The question is which of 10 crystals of space group C2/m has a formation energy within 0.0500 eV/atom of -0.3693 eV/atom. PBE calculations in Quantum ESPRESSO 7.5 are done for one candidate at a time.

The following table gives the mean nearest-neighbour distance of every candidate. These values come from earlier calculations.

<table>
<tr><th>candidate</th><th>mean nearest-neighbour distance (Å)</th></tr>
<tr><td>MoP2</td><td>2.399</td></tr>
<tr><td>In2O3</td><td>2.103</td></tr>
<tr><td>Ti2FeS4</td><td>2.388</td></tr>
<tr><td>Ti6CN5</td><td>2.118</td></tr>
<tr><td>NiCu4</td><td>2.524</td></tr>
<tr><td>Sc4AlN5</td><td>2.186</td></tr>
<tr><td>W2MoSi6</td><td>2.605</td></tr>
<tr><td>K4LiInF8</td><td>2.241</td></tr>
<tr><td>Co3Ni2Si10</td><td>2.309</td></tr>
<tr><td>ScInN2</td><td>2.276</td></tr>
</table>

Earlier results for crystals of space group C2/m show that those with a larger mean nearest-neighbour distance mostly have a higher formation energy. This was used to guide the choice.

For the first candidate, K4LiInF8, the result is -2.7272 eV/atom. The value is under the target. Next is W2MoSi6, whose mean nearest-neighbour distance is larger, at 2.605 Å. The result is -0.3883 eV/atom. Since the result agrees with -0.3693 eV/atom, this crystal is the one that was looked for.